The question here is at which biaxial strain in its plane the band gap of WTe2 (single layer) reaches 0.99 eV, within 0.01 eV. I answered it with LDA calculations in FLEUR. The geometry of each crystal comes from a prior relaxation with PBEsol. Only a fixed set of settings could be run, namely 0, +1, +2 and +3 %.

A first run at 0 % resulted in 1.20 eV.

Since the first result, taken at the outermost setting, was too high, only one direction was left to explore. The next run used +2 % and returned 0.99 eV. This falls within the tolerance, and the search was complete.